**The biaxial strain in the (010) plane required for a chosen mean nearest-neighbour distance in Ga2O3 (C2/m)**

The task is to find the biaxial strain in the (010) plane that puts the mean nearest-neighbour distance of Ga2O3 (C2/m) at 1.8545 Å, with a tolerance of 0.0010 Å. We calculate with PBEsol, using VASP. The available settings are -1.5, -0.75, 0, +0.75 and +1.5 %. There are no runs at any other setting.

At 0 %, the result is 1.8677 Å. Current value: too high. The physics says that stretching a crystal usually moves its atoms apart, so the next setting is -0.75 %, and it yields 1.8606 Å. On a straight line through the last two results, the target sits at about -1.39 %. At -1.5 %, the nearest setting, we get 1.8539 Å. Inside the tolerance. The search finishes after three runs.

Written out in one place, the runs above in the order they were made:

| strain (%) | mean nearest-neighbour distance (Å) |
|---|---|
| 0 | 1.8677 |
| -0.75 | 1.8606 |
| -1.5 | 1.8539 |